We look for a Debye temperature of 164.9 K, within 5.0 K, among 13 crystals of space group P1 that contain sulfur. Each candidate gets its own PBEsol calculation in the unnamed plane-wave code. Earlier calculations give the volume per atom for each candidate. The values are listed below.

```
candidate	volume per atom (Å³)
Li2AlInSeS3	21.7
Ga2CuAgTe2SeS	24.5
Ge3SnSe2S6	25.5
In4Te3S3	30.6
Zn2Cd4Te5S	30.1
Li2H6SeSO10	9.9
K4Se3S3	28.2
Ag2H6SeSO10	11.5
AlTlCu2SeS3	20.6
GeSn3Se2S6	27.5
Na2H6SeSO10	11.2
In4Se5S	27.9
Zn6Te2Se3S	21.3
```

The choice is guided by earlier results. For crystals of space group P1 that contain sulfur, a larger volume per atom mostly means a lower Debye temperature.

Ge3SnSe2S6 is calculated first and gives 194.5 K. This is too high. The next candidate should have a larger volume per atom. Zn2Cd4Te5S, at 30.1 Å³, gives 186.9 K. The result is above the target, so we pick a crystal with a larger volume per atom. This is In4Te3S3, with 30.6 Å³. It yields 167.0 K. This crystal is the one we were looking for. The search ends after three runs.